**The entropy at 298 K of crystals of three elements and the search for a wanted value**

The aim of this search is to find which of 11 crystals of three elements has an entropy at 298 K of 17.9 J/(K·mol of atoms), within 1.0 J/(K·mol of atoms). The entropy at 298 K is calculated with PBEsol in VASP for one candidate at a time. Earlier calculations provide the mean nearest-neighbour distance of each candidate, and the table below summarises them.

\begin{tabular}{lr}
\hline
candidate & mean nearest-neighbour distance (Å) \\
\hline
CaMg2As2 (P-3m1) & 2.722 \\
Mg3CdAg4 (Im-3m) & 2.848 \\
La2PTe (P4/mmm) & 3.094 \\
ZnAl2Te4 (I-4) & 2.638 \\
ZrInN2 (P4/mmm) & 2.301 \\
AlB3P4 (P-43m) & 2.050 \\
InAg2Au (P-3m1) & 2.866 \\
YAl2Si2 (P-3m1) & 2.581 \\
ScAl3N4 (Cm) & 1.912 \\
WMoC2 (P-3m1) & 2.195 \\
Mg3ScB8 (P6/mmm) & 2.001 \\
\hline
\end{tabular}

Among crystals of three elements, earlier results show that those with a larger mean nearest-neighbour distance mostly also have a higher entropy at 298 K. This trend guided the choice of candidates. The first candidate is YAl2Si2, and its entropy at 298 K comes out as 26.0 J/(K·mol of atoms). This is too high, so a crystal with a smaller mean nearest-neighbour distance is tried next: WMoC2, whose mean nearest-neighbour distance is 2.195 Å. It gives 17.3 J/(K·mol of atoms). This value meets the target within the tolerance, so this crystal is the one being looked for.